### Search over biaxial strain in the (11-20) plane for a target mean nearest-neighbour distance in SiGe4Sn (P3m1)

At which biaxial strain in the (11-20) plane does the mean nearest-neighbour distance of SiGe4Sn (P3m1) reach 2.460 Å, within 0.002 Å? Calculations with PBE in the unnamed plane-wave code answer this. Runs are possible only at -2.25, -1.5, -0.75 and 0 %.

The search begins at 0 %, with a result of 2.495 Å.

Next is -0.75 %, chosen because stretching a crystal usually moves its atoms apart and the value so far is too high. It gives 2.483 Å.

From the last two results, a straight line suggests roughly -2.19 %. The nearest choice is -2.25 %, which gives 2.459 Å.

This falls within the tolerance, so the search for 2.460 Å ends with three runs.